Target volume per atom in crystals of space group Fddd

Goal: find one of 15 crystals of space group Fddd with a volume per atom of 11.90 Å³, within 0.50 Å³. Candidates are calculated one by one with PBE+U in VASP 6.6.1. Each candidate's mean atomic mass is already known. It is listed below.

```
candidate	mean atomic mass (u)
Na4Mn2O5	25.62
GdIO	100.05
EuIr2B2	111.60
EuOs2C2	111.29
Eu2LuGe3	116.13
Li3Mn2AuO4	39.17
Eu2AgSi3	82.67
Cs3Mn2O4	63.62
Mn2CO4	26.55
GdPt2Rh2	150.65
EuMn2C2	57.17
LiMnO2	23.47
EuOs2B2	110.81
EuHg2P4	96.72
EuCu2P4	57.56
```

The search relies on a rule for crystals of space group Fddd. From earlier results, those with a higher mean atomic mass mostly show a larger volume per atom.

First we calculate GdIO. The volume per atom is 23.71 Å³. This is too high. So a crystal with a lower mean atomic mass is next: LiMnO2, with 23.47 u. It gives 9.61 Å³. The last two results give a linear estimate: a mean atomic mass of about 35.91 u. Of the candidates left, Li3Mn2AuO4 is closest, at 39.17 u. It gives 12.32 Å³. This is the one that was looked for. The search stops after three runs.